# Looking among crystals of space group P4/mmm for one with the wanted bulk modulus

Which of these 9 crystals of space group P4/mmm has a bulk modulus of 221.11 GPa, within 9.00 GPa? To find out, I calculate the bulk modulus for one candidate at a time with PBEsol in VASP.

Earlier calculations give the mean nearest-neighbour distance for every candidate, as follows:

\begin{tabular}{lr}
\hline
candidate & mean nearest-neighbour distance (Å) \\
\hline
PtRh & 2.7197 \\
AuPdSn4 & 2.8184 \\
TaCu2Ir & 2.6237 \\
Mg3ZnSe2S2 & 2.6329 \\
Ru2WMo & 2.7227 \\
Ti2Al5W & 2.7404 \\
Sc2ZnPb & 2.9496 \\
LaSn2Pb & 3.3819 \\
Ba2TiSnO6 & 2.1676 \\
\hline
\end{tabular}

In earlier results for crystals of space group P4/mmm, the ones with a larger mean nearest-neighbour distance were mostly the ones whose bulk modulus was lower, and that guided the order of the search.

The first candidate was Sc2ZnPb, with a bulk modulus of 72.95 GPa. Too low, so the search moved to a smaller mean nearest-neighbour distance. The next candidate, TaCu2Ir with 2.6237 Å, gave 225.99 GPa. That matches the target of 221.11 GPa within the tolerance, so this is the crystal I was looking for. It took two runs to find it.